The task is set for Sc4AlGaN6 (P4/nmm). At which biaxial strain in the (100) plane does its strain normal to the plane come to 0.738 %, within 0.070 %? Calculations with PBEsol in VASP 6.6.1 are used to answer this. Available settings: -1.5, -0.75, +0.75 and +1.5 %. No other settings can be run.

At +0.75 %, a first value of -0.340 % is obtained. -1.5 % is chosen next. The reason is that the current value is too low and a crystal that is stretched in a plane usually gets thinner across it. The run at -1.5 % gives 0.752 %. With this, the tolerance is met after two runs. No further runs are made.